Suppose we need YAg (CsCl type) with a lattice parameter a of 3.4855 Å, within 0.0100 Å. Which share of Y replaced by Sc achieves this? Calculations with PET-OMAD-S in UPET will tell. Calculations are available only at the following settings: 0, 25, 50, 75 and 100 %.

Starting at 25 %, the calculation yields 3.5347 Å. One run cannot show whether to increase or decrease the setting, and the value is too high. At 0 % we obtain 3.5809 Å. Fitting a straight line to the last two results puts the target at roughly 52 %. Running at 50 %, the nearest setting, gives 3.4862 Å. With this result inside the tolerance, the search ends after three runs.

Below, the runs just described are set out in the order they were performed.

```
share replaced (%)   a (Å)
25                  3.5347
0                   3.5809
50                  3.4862
```